## Volume per atom of CaZn2P2 (P-3m1) as a function of biaxial strain in the (0001) plane

The question is at which biaxial strain in the (0001) plane the volume per atom of CaZn2P2 (P-3m1) reaches 18.254 Å³, within 0.050 Å³. I answered it with PBEsol calculations in VASP 6.6.1. I can only run it at -2, -1, 0, +1 and +2 %.

I started at +2 %. That gives 19.064 Å³. The current value is too high. The relevant fact here is that stretching a crystal usually gives it more volume. Following it, the next setting is +1 %. That run gives 18.799 Å³. A straight line through the last two runs reaches the target at about −1.1 %. The nearest available setting is −1 %, which gives 18.266 Å³. That is within the tolerance, so the search stops here.